Finding the biaxial strain in the (111) plane at which CaO (rock salt) attains a target maximum zone-centre phonon frequency without LO shift

At what biaxial strain in the (111) plane does the maximum zone-centre phonon frequency without LO shift of CaO (rock salt) come to 269.0 cm⁻¹, within 2.0 cm⁻¹? Calculations with r2SCAN in the unnamed plane-wave code provide the answer. I could run the calculations only at the following settings: -1.6, -0.8, 0, +0.8 and +1.6 %.

My first calculation was made at 0 % and gave 284.1 cm⁻¹. The value was too high. Since one run alone does not indicate the direction, a second run followed at +0.8 %, giving 276.0 cm⁻¹. The last two runs, joined by a straight line, point to about +1.49 %. I therefore calculated at +1.6 % and obtained 267.7 cm⁻¹. This is within the tolerance, so the search ended there after three runs.